At which biaxial strain in the (110) plane does the band gap of Sr2GaSbO6 (Fm-3m) reach 1.749 eV, within 0.030 eV? We answer this with rSCAN calculations in VASP. The crystal structures were relaxed beforehand with a different method, PBEsol. The available settings are -1, 0, +1 and +2 %, and no others can be used for a run.

The first run, at -1 %, gives 1.906 eV.

With the first run at one end of the range giving too high a value, the search can only continue toward the other end. The next step is +1 %, which yields 1.564 eV.

A straight line through the last two runs reaches the target at about -0.1 %. The nearest setting available is 0 %, and it gives 1.755 eV.

With this, we are within the tolerance of the target, and no further runs are needed.